**Setting strain along [001] under uniaxial stress to reach a given band gap in NaLi2F3 (I4/mmm)**

The strain along [001] under uniaxial stress giving NaLi2F3 (I4/mmm) a band gap of 7.403 eV (within 0.004 eV) is sought. Each run uses PBE in Quantum ESPRESSO 7.5. Runs are available only at -2, -1, 0, +1 and +2 %.

The first calculation, at -1 %, gives 7.390 eV. Too low. One run does not show the direction, so a second run at 0 %: 7.361 eV. Wrong direction. Next at -2 %, on the other side: 7.412 eV. No setting meets the tolerance. -2 % and -1 % are neighbouring settings and the target of 7.403 eV lies between their results, but neither is close enough. Closest: -2 %, at 7.412 eV. Linear interpolation between the two reaches the target at about -1.6 %.